# Finding a crystal with a chosen substitution energy among point defects in crystals that contain aluminium

The substitution energy should be 4.9 eV, within 0.1 eV. Candidates: 15 point defects in crystals that contain aluminium, calculated in turn with PET-MAD-S 1.6 in UPET 0.3.1.

Earlier calculations give the change in volume per atom of each candidate:

```
candidate   crystal structure                      defect  change in volume (%)
YAl4GaN6                   Cm  Pb-doped, cell of 24 atoms                   4.4
TiAl                   P4/mmm  Zr-doped, cell of 32 atoms                   1.2
YAl3               Cu3Au type  Pb-doped, cell of 32 atoms                   1.9
Ti4TaAl2C3                R3m   B-doped, cell of 40 atoms                   0.6
AlGaAu                   R-3m  Ag-doped, cell of 24 atoms                   0.2
AlInAsP                    Pm  Pb-doped, cell of 24 atoms                   1.2
Zr2Al4C5                 R-3m   B-doped, cell of 33 atoms                   1.1
MgAl3                    Cmmm  Si-doped, cell of 32 atoms                  -0.5
NbAl10W                  P312  Si-doped, cell of 36 atoms                  -0.6
Al2Ga4As5N                 Pm  Ge-doped, cell of 24 atoms                   0.4
ScAl2InN4                 R3m  Hg-doped, cell of 32 atoms                   0.7
AlAg                     P2/m  Pd-doped, cell of 32 atoms                  -0.5
Al3GaAsP3                Pmm2  Cd-doped, cell of 32 atoms                   1.5
YAl2Ge2                 P-3m1  As-doped, cell of 30 atoms                   0.0
Ti3AlC                  Pm-3m   P-doped, cell of 35 atoms                   3.7
```

Among point defects in crystals that contain aluminium, a larger change in volume per atom has mostly gone with a higher substitution energy in earlier results. The search uses this to pick candidates.

Starting with B-doped Ti4TaAl2C3: 1.7 eV. Below target. Next is P-doped Ti3AlC, with a larger change in volume per atom of 3.7 %: 1.3 eV. The result for P-doped Ti3AlC moved away from the target, against the rule of thumb. Change in volume per atom is not all that counts. The search continues. To bring the value up, Pb-doped YAl4GaN6 is chosen for its larger change in volume per atom (4.4 %). Result: 4.9 eV. This crystal is the one that was looked for, and the search ends.